The task is to find the share of Sn replaced by Si at which MgSnN2 (R3m) has a density of 3.02 g/cm³, to within 0.10 g/cm³. Each run uses PET-OMAD-S in UPET. Runs can only be done at 0, 25, 50, 75 and 100 %. Nothing in between is available.

The search begins at 25 %, with a result of 4.66 g/cm³. The first value lies above the target. Which way to move is not yet known, so a second run follows at 75 %, with 3.68 g/cm³.

The value moved toward the target without reaching it. Going further, to 100 %, gives 3.07 g/cm³. This meets the tolerance, which ends the search after three runs.

Below, the runs discussed above are listed in the sequence in which they were performed.

```
share replaced (%)  density (g/cm³)
25                             4.66
75                             3.68
100                            3.07
```